A target formation energy among crystals that contain aluminium

We seek, among 10 crystals that contain aluminium, a crystal whose formation energy is -0.260 eV/atom, to within 0.020 eV/atom. Candidates are calculated one after another with PET-OMat-S in UPET. The table below lists the mean nearest-neighbour distance of each candidate, as known from earlier calculations.

| candidate | mean nearest-neighbour distance (Å) |
|---|---|
| AlGaAsP (I2_12_12_1) | 2.417 |
| ScAl2In3N6 (Cm) | 2.003 |
| Ti4AlCdC2 (P-6m2) | 2.330 |
| Al5NiRh2 (Pmm2) | 2.515 |
| Al3In2B3N8 (Pm) | 1.705 |
| Al3IrW (I4mm) | 2.640 |
| Al5P2N3 (R-3m) | 2.184 |
| Mg3Al3Cd (Cm) | 2.952 |
| Ta3Al4C6 (R-3m) | 2.071 |
| AlWN2 (Cm) | 2.050 |

The choice is guided by a trend seen in earlier results for crystals that contain aluminium. In these, the formation energy is mostly higher where the mean nearest-neighbour distance is larger. Starting with Ti4AlCdC2, we obtain -0.658 eV/atom. Too low a result points to a crystal with a larger mean nearest-neighbour distance. The choice is Mg3Al3Cd, with 2.952 Å. It yields 0.022 eV/atom. A straight line through the last two results puts the target at a mean nearest-neighbour distance of about 2.694 Å. Among the remaining candidates, Al3IrW comes nearest with 2.640 Å, and it gives -0.327 eV/atom. The rule that guided the search, together with the results obtained, points to a mean nearest-neighbour distance between 2.640 Å and 2.952 Å. No candidate that remains untried has a mean nearest-neighbour distance in this range. The search therefore ends here without a result. Of the crystals computed, Al3IrW came closest, with -0.327 eV/atom.